The question is which of 11 crystals that contain zinc has an effective hole mass of 0.22 mₑ, within 0.01 mₑ. The effective hole mass is calculated with GLLB-SC in GPAW 26.7.0, one candidate at a time. Before these calculations, the structures had been relaxed with a different method, PBEsol.

Earlier calculations give the following minimum direct gaps for the candidates:

```
candidate	structure	minimum direct gap (eV)
ZnCdSe2	P3m1	1.6
Zn2Sn2AsP3	C2	1.3
ZnCdTeSe	Pmm2	1.4
Zn2GaInO5	P6_3/mmc	3.1
Zn2Cd4SeS5	P3m1	1.8
Zn2BeS3	P3m1	4.6
Zn2Pb2Te2SeS	P3m1	2.1
Zn4SeS3	Pm	3.2
ZnGeP2	I-42d	2.2
ZnSiCS	R3m	3.1
MgZnTe2	P6_3mc	2.3
```

Earlier results for crystals that contain zinc show that those with a larger minimum direct gap mostly have a larger effective hole mass. That is a useful guide when choosing the next candidate. For ZnCdSe2, the first one tried, the effective hole mass is 0.30 mₑ. We are above the target, so I chose ZnCdTeSe, which has a smaller minimum direct gap (1.4 eV). The calculation gives 0.23 mₑ. So this crystal is the one, found after two runs.